We seek the pressure at which Si5Ge (Imm2) has a mean nearest-neighbour distance of 2.341 Å, to within 0.003 Å. The mean nearest-neighbour distance is calculated with Tersoff using LAMMPS 22 Jul 2025. Consider only 0, 2, 4, 6 and 8 GPa, since runs at any other setting are not possible here.

The run at 0 GPa returns 2.359 Å.

The value so far is too high. Since pressure usually brings the atoms closer together, the next setting is 2 GPa. It gives 2.343 Å. This lies within the tolerance, and the search ends.